# Finding the right strain along [1-100] under uniaxial stress for a chosen volume per atom in SiC (R3m)

For SiC (R3m), the aim is a volume per atom of 10.47 Å³, within 0.01 Å³. The question is what strain along [1-100] under uniaxial stress gets there, and PBEsol calculations in VASP 6.6.1 answer it. The search is confined to -1.6, -0.8, 0, +0.8 and +1.6 %, as these are the only settings at which runs can be made.

To begin with, a calculation at 0 % yields 10.35 Å³. It is well established that stretching a crystal usually gives it more volume. Given that the current value is too low, +1.6 % is the natural next choice, and it yields 10.47 Å³. That is within the tolerance, so the search ends after two runs.